## A target formation energy among crystals that contain lithium

The task is to find, among 12 crystals that contain lithium, a crystal with a formation energy of -0.87 eV/atom, to within 0.07 eV/atom, calculating one candidate at a time with SevenNet-0 in SevenNet 0.13.0. The earlier calculations give us the mean nearest-neighbour distance of every candidate, as the table shows:

| candidate | structure | mean nearest-neighbour distance (Å) |
|---|---|---|
| Li2NbOsO6 | R3 | 1.9792 |
| LiPd2AsO4 | P4/nmm | 1.9921 |
| NaLiTa2O6 | R3 | 2.0017 |
| Li2NbSbO6 | R3 | 1.9863 |
| Ba2LiRuO6 | Fm-3m | 2.1367 |
| Li5Br4F | I4/mmm | 2.4030 |
| LiPd2BiO4 | P4/nmm | 2.0191 |
| Li2ClF | P3m1 | 2.0265 |
| Li2Be2GeS | P4mm | 2.3561 |
| LiAlO2 | P3m1 | 1.7861 |
| Li2VNiS4 | C2/m | 2.4148 |
| LiGaF4 | R-3m | 1.9814 |

Among earlier results for crystals that contain lithium, those with a larger mean nearest-neighbour distance mostly have a higher formation energy, so that is what guides the choice here.

1. Beginning with NaLiTa2O6, we get a formation energy of -2.70 eV/atom.
2. Since that is too low, Li2VNiS4, with a larger mean nearest-neighbour distance of 2.4148 Å, is next. Result: -0.85 eV/atom.

That settles it: this crystal is the one we were looking for.